In this exercise we search among 11 crystals that contain bismuth for one whose band gap is 2.173 eV within 0.090 eV. Each candidate is calculated in turn with LAK in VASP 6.6.1. We start from structures that had already been relaxed with r2SCAN. The table below gives the mean atomic mass of each candidate, which is known in advance.

| candidate | structure | mean atomic mass (u) |
|---|---|---|
| Al4In2BiAs4P | P3m1 | 73.10 |
| BiFeO3 | R3c | 62.56 |
| InBi | zinc blende | 161.90 |
| KTl2Bi3S6 | C2/m | 105.60 |
| Li4Ag2BiSb | P-4m2 | 71.78 |
| ScBiO3 | R3c | 60.39 |
| Ca6Bi3Br2Cl | P31m | 88.56 |
| AlBiO3 | Imma | 56.79 |
| RhBi2 | P2_1/c | 173.62 |
| Pd3Bi2Se2 | C2/m | 127.88 |
| KSn2BiO6 | Fm-3m | 58.15 |

For crystals that contain bismuth, earlier results indicate that mean atomic mass and band gap mostly run against each other. A higher mean atomic mass tends to mean a smaller value of band gap, and we let this steer the search.

For Pd3Bi2Se2, our first candidate, the result is 0.000 eV. That falls short, so we pick a candidate with a lower mean atomic mass, namely AlBiO3 (56.79 u), which yields 2.225 eV. This is the crystal we were looking for, and it took two runs to find it.